For GaP (zinc blende), the volume per atom depends on strain along [111] under uniaxial stress. Which value gives 20.98 Å³, within 0.03 Å³? PBE calculations in VASP 6.6.1 decide. For this search, the available settings are -2, -1, 0, +1 and +2 %. Values in between cannot be calculated.

We start at 0 %. The result is 20.84 Å³. Our value is too low. Because stretching a crystal usually gives it more volume, the search moves toward +2 %. That run gives 21.12 Å³. By a straight line through the last two points, the target lies at about +1.0 %. The run at +1 %, the nearest setting, gives 20.98 Å³. It meets the tolerance. In total the search took three runs.